Among 9 films with (11-20) faces, one is to be found whose surface energy equals 0.46 J/m² within a tolerance of 0.09 J/m². The candidates are calculated one after another, with PET-OMat-S in UPET.

The following values of the mean nearest-neighbour distance are available from earlier calculations.

```
candidate        crystal structure   film  mean nearest-neighbour distance (Å)
K2PdC2(11-20)                P-3m1  5.2 Å                               2.0344
WN(11-20)                  WC type  8.5 Å                               2.1399
Si3SnC4(11-20)                P3m1  4.8 Å                               1.8591
NbVCN(11-20)                  P3m1  5.8 Å                               1.9963
InAuTeSe(11-20)                R3m  6.8 Å                               2.6179
In5As2P3(11-20)                R3m  4.2 Å                               2.5457
LiFeN(11-20)                P6_3mc  7.3 Å                               1.8629
Al2GaP3(11-20)                P3m1  5.8 Å                               2.3511
ZrHfC2(11-20)                 R-3m  9.8 Å                               2.2208
```

The selection is guided by earlier results for films with (11-20) faces, in which a larger mean nearest-neighbour distance mostly accompanies a lower surface energy. A first calculation is made for InAuTeSe(11-20), giving 0.16 J/m². As the result is too low, In5As2P3(11-20) is taken next, its mean nearest-neighbour distance of 2.5457 Å being smaller. The calculation gives 0.42 J/m². This crystal meets the target within the tolerance, and no further candidates are examined after two runs.